Calculations with PBE in SIESTA 5.4.2, done for one candidate at a time, are used to find which of 12 films with (110) faces that contain oxygen has an ionisation energy of 7.3 eV, within 0.2 eV. All calculations use structures relaxed beforehand with PBEsol. Known values of band gap, from earlier calculations, are collected in the table below for all candidates.

| candidate | crystal structure | film | band gap (eV) |
|---|---|---|---|
| Ca3CdO4(110) | P4/mmm | 11.9 Å | 2.02 |
| VCrO4(110) | Cmcm | 9.2 Å | 0.20 |
| ZnBe3O4(110) | Amm2 | 3.9 Å | 3.62 |
| HfSiO4(110) | I4_1/amd | 4.6 Å | 4.04 |
| ZrHfO4(110) | I4_1/a | 5.4 Å | 2.87 |
| LuNbO4(110) | I4_1/amd | 10.1 Å | 3.69 |
| GeO2(110) | C222_1 | 4.4 Å | 3.47 |
| Mg2ZnSnO4(110) | I4mm | 4.3 Å | 2.11 |
| Mg3ZnO4(110) | P4/mmm | 6.3 Å | 2.62 |
| Mg2ZnCdO4(110) | P4mm | 11.0 Å | 1.18 |
| SiGeO4(110) | I4_1md | 8.6 Å | 2.83 |
| SiCO4(110) | C222_1 | 4.4 Å | 6.33 |

In earlier results for films with (110) faces that contain oxygen, those with a larger band gap were mostly the ones with a higher ionisation energy. This is used to pick the next candidate.

Starting with Mg3ZnO4(110), the calculation gives 4.6 eV.

Too low. Moving to a larger band gap, the next choice is HfSiO4(110) (4.04 eV), which yields 7.8 eV.

From a linear estimate through the last two results, the target lies near a band gap of 3.82 eV. The closest remaining candidate is LuNbO4(110), at 3.69 eV, which gives 7.2 eV.

This is the crystal that was looked for, and the search ends here.